Which of 11 crystals that contain sodium has a Fermi velocity of 13.46 ×10⁵ m/s, within 0.30 ×10⁵ m/s? I calculated the Fermi velocity for one candidate at a time, using r2SCAN in GPAW. Below is the mean nearest-neighbour distance of each candidate, taken from earlier calculations.

| candidate | structure | mean nearest-neighbour distance (Å) |
|---|---|---|
| NaPb | CsCl type | 3.29 |
| NaBiTe2 | P4/mmm | 3.11 |
| NaHg | CsCl type | 3.19 |
| NaTaP2 | R-3m | 2.63 |
| NaHgF2 | R-3m | 2.26 |
| NaLi2Pb | Heusler | 3.03 |
| NaAuHg | P-6m2 | 2.95 |
| Na3Au | Fm-3m | 3.14 |
| NaSb | P4/mmm | 3.26 |
| Na2AuSn | F-43m | 3.03 |
| NaTaAs2 | R-3m | 2.71 |

Earlier results for crystals that contain sodium show that those with a larger mean nearest-neighbour distance mostly have a higher Fermi velocity. I used this to choose the candidates.

I started with NaBiTe2. Its Fermi velocity comes out as 3.33 ×10⁵ m/s. That is too low, so the next candidate has a larger mean nearest-neighbour distance: NaPb, at 3.29 Å. It gives 13.26 ×10⁵ m/s. That meets the target of 13.46 ×10⁵ m/s, and the search stops after two runs.